**Ba2TiSnO6 (P4/mmm): adjusting the strain along [001] under uniaxial stress to match a given minimum direct gap**

In this exercise we ask at which strain along [001] under uniaxial stress the minimum direct gap of Ba2TiSnO6 (P4/mmm) reaches 3.29 eV, within 0.01 eV. We answer it with r2SCAN+rVV10 calculations in VASP 6.6.1. The atomic positions and cell shapes were taken from a relaxation with r2SCAN. Keep in mind that results can be obtained for -1, 0, +1 and +2 % only, so those are the settings we can check.

As a starting point we take 0 %, which gives 3.26 eV. That is too low. From one run we cannot tell which way to go, so we try +1 % next. It gives 3.23 eV. A straight line through the last two runs reaches the target at about -1.0 %. The nearest available setting is -1 %, and it gives 3.29 eV. This is within the tolerance, so the search ends here.